Target: a maximum zone-centre phonon frequency without LO shift of 351.6 cm⁻¹, within 20.0 cm⁻¹, among 9 crystals of three elements. Each candidate is calculated separately with MACE-MPA-0 in MACE 0.3.16.

Each candidate is listed with its mean atomic mass, which is already known.

```
candidate	structure	mean atomic mass (u)
Ti2TaC2	P6_3/mmc	60
Ge6SnPb	Pm	95
ZnFe2Se4	spinel	70
AgGaS2	I-42d	60
MoTeO6	P4/mmm	40
YNbO4	I-4m2	41
Mo2TeS3	Ima2	69
InNiCu	P3m1	79
Sr2AuAs	Heusler	112
```

Earlier results for crystals of three elements show that those with a higher mean atomic mass mostly have a lower maximum zone-centre phonon frequency without LO shift. This guides the choice of candidates.

The first candidate is MoTeO6. Its maximum zone-centre phonon frequency without LO shift comes out as 753.8 cm⁻¹.

Since the result exceeds the target, the search turns to InNiCu, whose mean atomic mass is higher, at 79 u. Its result is 191.4 cm⁻¹.

Linear estimate from the last two points: target at a mean atomic mass of about 68 u. Closest remaining candidate: Mo2TeS3, at 69 u. Result: 360.8 cm⁻¹.

This is within the tolerance of the target, so this crystal is the one sought.